For NbFeSb (half-Heusler), the question is at which strain along [001] under uniaxial stress the volume per atom reaches 17.131 Å³, within 0.020 Å³. Calculations with PBEsol in VASP answer it one run at a time. It helps to keep in mind that the calculations cover just 0, +1.5, +3 and +4.5 %, and nothing beyond these settings.

Starting at +3 %, the calculation returns 17.281 Å³. The value so far is too high. Since stretching a crystal usually gives it more volume, the next setting to try is +1.5 %, on the side this points to. It gives 17.143 Å³. The target of 17.131 Å³ has now been reached closely enough, and the search finishes after two runs.